This entry records a search for the biaxial strain in the (001) plane that brings the strain normal to the plane of Ti2TaNi2PdGe3 (Amm2) to −1.3 %, with a tolerance of 0.1 %. Each run uses PBEsol in VASP. Runs can be carried out at -1.5, -0.75, +0.75 and +1.5 %, and nowhere in between.

Starting at −1.5 %, the result is 1.4 %.

At this stage the result is too high. It is known that a crystal that is stretched in a plane usually gets thinner across it, so the search moved to −0.75 %, which gave 0.7 %.

A linear estimate from the last two runs puts the target at roughly +1.39 %. The closest setting available is +1.5 %, and it gives −1.3 %.

As this is within the tolerance around the target, the search ends.

All runs described above are listed below in the order in which they were carried out.

```
strain (%)	normal strain (%)
-1.5	1.4
-0.75	0.7
1.5	-1.3
```